**Finding the share of P replaced by As that gives Al2Ga2P3N (Cm) a chosen formation energy**

Runs with MACE-MPA-0 in MACE 0.3.16 are used to find the share of P replaced by As that brings the formation energy of Al2Ga2P3N (Cm) to -0.501 eV/atom, within 0.005 eV/atom. The choice is limited to 0, 33.3, 66.7, 83.3 and 100 %, since runs are possible only there.

Starting at 0 %, the value is -0.533 eV/atom.
Too low at the end of the range: the first run leaves only one side to search. Running 33.3 % next gives -0.503 eV/atom.
That lies close enough to the target of -0.501 eV/atom, and the search stops here.